The task is to determine at which pressure the density of Sr2ZrTiO6 (P4/mmm) comes to 5.226 g/cm³ within 0.008 g/cm³. Each run is a rigid-ion Morse calculation in LAMMPS 22 Jul 2025. Runs are available only at 0, 2, 4 and 6 GPa, and no intermediate settings may be used.

Our first run is made at 0 GPa, and it gives 5.117 g/cm³.
At this stage the value is too low. It is known that pressure raises the density, and so the setting 2 GPa should bring the value closer to the target. The run gives 5.175 g/cm³.
The straight line through the two latest runs meets the target at about 3.8 GPa. Taking the nearest available setting, 4 GPa, we find 5.229 g/cm³.
That is close enough to 5.226 g/cm³ to meet the tolerance, and the search is therefore finished.